**Screening crystals that contain fluorine for a chosen band gap**

Among 8 crystals that contain fluorine, we seek one whose band gap is 3.831 eV, to within 0.200 eV. Each candidate is calculated in turn with PBE, using CP2K. The geometries were not optimized anew: they had been relaxed beforehand with rev-vdW-DF2. The table below gives the mean atomic mass of every candidate, which is known beforehand.

```
candidate          mean atomic mass (u)
GeF2 (fluorite)                   36.88
NbPF (P-6m2)                      47.63
GeF2 (Pnma)                       36.88
GeF2 (P2_12_12_1)                 36.88
GeF2 (rutile)                     36.88
PTeF (P-6m2)                      59.19
WO2F2 (Pmc2_1)                    50.77
MoPF (P-6m2)                      48.64
```

Earlier results for crystals that contain fluorine show that those with a higher mean atomic mass mostly have a smaller band gap. This guides the choice of the next candidate. For PTeF, the first candidate, the band gap is found to be 0.000 eV. The value lies below the target, which points to a crystal with a lower mean atomic mass. For GeF2 (fluorite), with 36.88 u, the result is 3.822 eV. This crystal is therefore the one sought, and the search ends here.